This search looked for a density of states near the Fermi level of 1.024 states/eV per atom, within 0.030 states/eV per atom, among 12 crystals of space group P3m1 that contain ruthenium. The density of states near the Fermi level was computed candidate by candidate with LDA in VASP 6.6.1. The table below records the mean nearest-neighbour distance of each candidate, taken from earlier calculations.

| candidate | mean nearest-neighbour distance (Å) |
|---|---|
| PdIrRuSi6 | 2.42 |
| NiIrRu2 | 2.55 |
| NiPdRuSi6 | 2.37 |
| RuWN2 | 2.00 |
| TiPdRuSi6 | 2.44 |
| Al4Ir2Ru2Mo | 2.47 |
| NiRhRu2 | 2.54 |
| CoNiRuSi6 | 2.30 |
| NiCuRu2 | 2.49 |
| NiPtRuSi6 | 2.37 |
| RuPbAsP | 2.41 |
| RhRu | 2.61 |

The search drew on earlier results for crystals of space group P3m1 that contain ruthenium, in which a larger mean nearest-neighbour distance mostly coincided with a higher density of states near the Fermi level. First, NiPdRuSi6 was calculated. Its density of states near the Fermi level came out as 0.255 states/eV per atom. Since the value fell short of the target, NiIrRu2 was chosen for its larger mean nearest-neighbour distance of 2.55 Å. Its result was 0.968 states/eV per atom. The result lay below the target. The next candidate, RhRu, had a larger mean nearest-neighbour distance (2.61 Å) and gave 1.008 states/eV per atom. This crystal met the target, so the search stopped here.